I look for a volume per atom of 19.746 Å³, within 0.200 Å³, among 8 crystals of space group I4/mmm that contain palladium. The calculations are done with CHGNet 0.3.0 in the chgnet package, one crystal at a time.

Each candidate comes with a known mean atomic mass, given in this table.

```
candidate  mean atomic mass (u)
VPd3                      92.55
NbPd3                    103.04
TaPd3                    125.05
La2PdO4                   64.03
Hf2Pd                    154.47
FeCo2Pd                   70.03
LaPd2Si2                  81.58
Cu2Pd                     77.84
```

Within crystals of space group I4/mmm that contain palladium, earlier results point to a trend: the mean atomic mass and the volume per atom mostly increase together. I choose the next candidate with this in mind.

1. I start with NbPd3, whose volume per atom comes out at 15.726 Å³.
2. The result is too low. The next candidate should have a higher mean atomic mass, so I take Hf2Pd, with 154.47 u, and obtain 19.627 Å³.

That is within the tolerance, so this is the crystal I was looking for.